Calculations with PBEsol in SIESTA were made to find at which thickness of a film with (010) faces the surface energy of HfTiN (Cmmm) would come to 2.996 J/m², with a tolerance of 0.006 J/m². No settings other than 3.7, 7.5, 11.2 and 15 Å could be used for the runs.

Starting at 11.2 Å, the calculation gave 3.010 J/m². The value was too high. Since one run alone did not indicate the direction, a second one followed at 7.5 Å, giving 2.995 J/m². With this value inside the tolerance, the search was complete after two runs.